The strain along [001] under uniaxial stress is sought at which SnPb2S3 (I4/mmm) has a volume per atom of 25.298 Å³ within 0.030 Å³. Each run is an AM05+SOC calculation in VASP 6.6.1. Calculations are available only at -1.5, -0.75, 0, +0.75 and +1.5 %.

The search begins at 0 %, giving 25.006 Å³.

The current value is too low. It is known that stretching a crystal usually gives it more volume, so the search moves to +1.5 % and obtains 25.302 Å³. The target 25.298 Å³ is met within the tolerance, which ends the search after two runs.